This entry records a search for the biaxial strain in the (100) plane that brings the density of AlNiCuMo (P4mm) to 7.980 g/cm³, with a tolerance of 0.020 g/cm³. Each run uses PBEsol in GPAW. Runs can be carried out at -2, -1, 0, +1 and +2 %, and nowhere in between.

The search begins at −1 %, which gives 8.148 g/cm³. At this stage the result is too high. It is known that stretching a crystal usually lowers its density, so the search moved to 0 %, which gave 8.072 g/cm³. The last two runs, joined by a straight line, reach the target at approximately +1.2 %. The next run is therefore at +1 %, which gives 7.988 g/cm³. As this is within the tolerance around the target, the search ends.